We determine the biaxial strain in the (0001) plane at which Si5SnC6 (P3m1) has an effective hole mass of 1.35 mₑ. The tolerance is 0.03 mₑ. Calculations use GFN1-xTB as implemented in tblite. Calculations are available only at 0, +0.75, +1.5 and +2.25 %.

Our first run uses +2.25 % and returns 1.83 mₑ. A value that is too high results from the first, extreme setting. Only the settings on one side stay in play. +1.5 % follows and gives 1.33 mₑ. The result 1.33 mₑ at +1.5 % lies within the tolerance. The search ends after two runs. The exact value 1.35 mₑ corresponds to roughly +1.530 %, by interpolation between the runs.